Which biaxial strain in the (010) plane brings the minimum direct gap of Ge2SeS (Pmn2_1) to 1.078 eV within 0.002 eV? Runs with LDA in SIESTA 5.4.2 answer this. Before the calculations, the structures were relaxed with rev-vdW-DF2. The available settings are -1.6, -0.8, 0, +0.8 and +1.6 %. No other settings can be run.

The first run, at 0 %, gives 1.001 eV.

This is too low. One run does not show which way to go, so we try -1.6 %. It gives 0.803 eV.

A linear estimate from the last two runs points to about +0.62 %. We run the nearest setting, +0.8 %, and get 1.078 eV.

The result meets the tolerance. We stop here.